Which of 12 crystals of space group Pm has a minimum direct gap of 1.8 eV, to within 0.1 eV? We calculate the minimum direct gap with PBE+D3(BJ) in Quantum ESPRESSO, one candidate at a time.

The following table collects the formation energy of the candidates, as found in earlier calculations.

```
candidate      formation energy (eV/atom)
In8Te3Se3S2                       −0.4108
Bi4Te5Se                          −0.2485
In4Se3S                           −0.5060
Sb4TeSeS2I4                       −0.4734
Al4Se3S                           −0.7164
Bi4Se5S                           −0.4064
Sb8Te3Se9                         −0.2073
In4Te2SeS                         −0.3836
Li2H2SO                           −1.1412
Bi2Sb2TeSe3S2                     −0.3188
Ga4Se3S                           −0.5967
Li2H2SeO                          −1.0248
```

Earlier results for crystals of space group Pm show that those with a higher formation energy mostly have a smaller minimum direct gap. This guides the choice of the next candidate.

The first candidate is Li2H2SO, with a minimum direct gap of 3.5 eV. The value exceeds the target, so we turn to a crystal with a higher formation energy. For Bi4Te5Se, at −0.2485 eV/atom, the result is 0.3 eV. Fitting a straight line to the last two results gives a formation energy of about −0.6670 eV/atom for the target. The best match left is Al4Se3S, with −0.7164 eV/atom, and it gives 1.2 eV. A linear estimate based on the last two results suggests a formation energy of about −1.0283 eV/atom. We therefore calculate Li2H2SeO, whose formation energy of −1.0248 eV/atom is the nearest remaining, and find 2.6 eV. There is no match, then. According to both the search rule and the results in hand, the crystal we want ought to have a formation energy somewhere between −1.0248 eV/atom and −0.7164 eV/atom. None of the untried candidates lies between those values. Of everything computed, Al4Se3S came closest, at 1.2 eV.